Goal for CsI (CsCl type): find the pressure that gives a volume per atom of 39.85 Å³, to within 0.50 Å³. Runs are done in GPAW 26.7.0 at the r2SCAN level. The available settings are 0, 1.5, 3 and 4.5 GPa, and no others can be run.

Beginning with 0 GPa, the value comes out at 49.10 Å³. Pressure lowers the volume per atom. With the value too high, that points to 1.5 GPa as the next setting. Result: 44.58 Å³. Straight-line estimate: 3.1 GPa. The run at 3 GPa, nearest to it, yields 41.74 Å³. On a linear estimate the target lies at about 4.0 GPa. The closest setting that can be run is 4.5 GPa: 39.66 Å³. Result accepted: 4.5 GPa gives 39.66 Å³, close enough to 39.85 Å³, after four runs.